## Search over share of Zr replaced by Ti for the refractive index of ZrO2 (P4_2/nmc)

Target: a refractive index of 2.83 for ZrO2 (P4_2/nmc), to within 0.02. Variable: share of Zr replaced by Ti. Calculations: PBEsol, VASP. Calculations are available only at 0, 25, 50, 75 and 100 %.

Starting at 50 %, the value obtained is 2.47. The value falls short of the target. One run does not show which way to go, so the next is at 75 %, giving 2.68. The straight line through the previous two results meets the target at roughly 93 %, so the next run is at 100 %, the closest setting available. It gives 2.84. This is within the tolerance of the target, and the search ends.

Complete list of runs, in order of execution:

| share replaced (%) | long-wavelength refractive index |
|---|---|
| 50 | 2.47 |
| 75 | 2.68 |
| 100 | 2.84 |